This entry searches for the shear strain between [100] and [010] at which AlGaIn2As2P2 (Pmm2) has a minimum direct gap of 0.793 eV, within 0.005 eV. All runs use PBEsol+D3 in GPAW 26.7.0. Geometries were not relaxed here. They were taken from a relaxation with LDA. Runs are available only at 0, +1.5, +3 and +4.5 %.

Starting at 0 % gives 0.862 eV. First run: extreme setting, value too high. Remaining settings lie on one side. Run at +3 % gives 0.790 eV.

This meets the target of 0.793 eV. No further runs. For exactly 0.793 eV, interpolation between runs gives about +2.88 %.